The task was to find which of 13 tin-doped crystals had a substitution energy of 2.32 eV, within 0.08 eV. The substitution energy was calculated with PBE in the unnamed plane-wave code for one candidate at a time. For each candidate, the change in volume per atom was known from earlier calculations. The values were as follows.

| candidate | crystal structure | defect | change in volume (%) |
|---|---|---|---|
| LiCoO2 | R-3m | Sn-doped, +2% biaxial strain in the (0001) plane, cell of 52 atoms | 1.6 |
| Ga2InP3 | Cm | Sn-doped, −3.6% biaxial strain in the (11-20) plane, cell of 24 atoms | 2.2 |
| Cr4AlCuS8 | F-43m | Sn-doped, cell of 28 atoms | 2.4 |
| InCuO2 | R-3m | Sn-doped, cell of 28 atoms | 1.0 |
| W3MoSi8 | C2/m | Sn-doped, cell of 36 atoms | 2.0 |
| AlGaGeO5 | Pc | Sn-doped, cell of 32 atoms | 4.4 |
| Ca2In2O5 | Ima2 | Sn-doped, cell of 36 atoms | 0.6 |
| Al7As5P2 | R3m | Sn-doped, cell of 42 atoms | 1.4 |
| CoNi3Si8 | Pmmm | Sn-doped, cell of 24 atoms | 3.7 |
| MgAlAu2 | P6_3/mmc | Sn-doped, cell of 32 atoms | 1.7 |
| Tl | hcp | Sn-doped, −1% biaxial strain in the (0001) plane, cell of 36 atoms | -0.3 |
| Ga7Sb6As | R3m | Sn-doped, cell of 42 atoms | 0.0 |
| GaInSbAs | R3m | Sn-doped, cell of 28 atoms | -0.3 |

Earlier results showed a trend for tin-doped crystals: those with a larger change in volume per atom mostly had a higher substitution energy. This guided which candidate was tried.

The search began with Sn-doped W3MoSi8. Its substitution energy came out as 2.23 eV. Since the result was below the target, I moved to a larger change in volume per atom and took Sn-doped Ga2InP3 (2.2 %). This gave 2.04 eV. Against the rule of thumb, Sn-doped Ga2InP3 took the result further from the target. The change in volume per atom was clearly not the only thing that counted, and the search went on. To bring the value up, a candidate with a larger change in volume per atom was needed. The choice was Sn-doped Cr4AlCuS8, at 2.4 %, and its result was 1.36 eV. With Sn-doped Cr4AlCuS8, the value moved away from the target instead of toward it. This showed that the change in volume per atom alone did not decide the result, and the search was continued. Since the result was below the target, I moved to a larger change in volume per atom and took Sn-doped CoNi3Si8 (3.7 %). This gave 1.41 eV. Because the result was too low, the search turned to a larger change in volume per atom. Sn-doped AlGaGeO5, with a change in volume per atom of 4.4 %, gave 2.35 eV. The result was within the tolerance, so this crystal was the one looked for.